The target was a Fermi velocity of 8.0 ×10⁵ m/s, within 0.4 ×10⁵ m/s. The candidates were 12 crystals of space group P3m1. I calculated one at a time, with r2SCAN in GPAW 26.7.0. These are the volumes per atom from earlier calculations, one per candidate.

```
candidate  volume per atom (Å³)
AgSn                      22.25
FeNiPt2                   13.69
IrPbAsP                   24.95
Si2GeC                    15.32
CuAg                      14.68
TaWN2                     12.39
InSn                      26.70
InBSbP                    20.64
ZrWC                      14.38
CoNiPt2                   13.45
InBSb2                    25.78
TiTaN2                    12.53
```

The choice follows a trend seen for crystals of space group P3m1: where the volume per atom is larger, the Fermi velocity is mostly higher too. The first run was for InSn. It gave a Fermi velocity of 10.2 ×10⁵ m/s. The result was above the target. So I went to a smaller volume per atom and chose AgSn (22.25 Å³). That gave 11.6 ×10⁵ m/s. With AgSn the result moved the wrong way. So volume per atom isn't the only factor. I continued from there. To bring the result down, a crystal with a smaller volume per atom is chosen, namely Si2GeC at 15.32 Å³, and it yields 4.8 ×10⁵ m/s. That is too low, so I picked a crystal with a larger volume per atom: InBSbP, at 20.64 Å³. It gave 7.7 ×10⁵ m/s. That matches 8.0 ×10⁵ m/s within the tolerance. This is the one. It took four runs.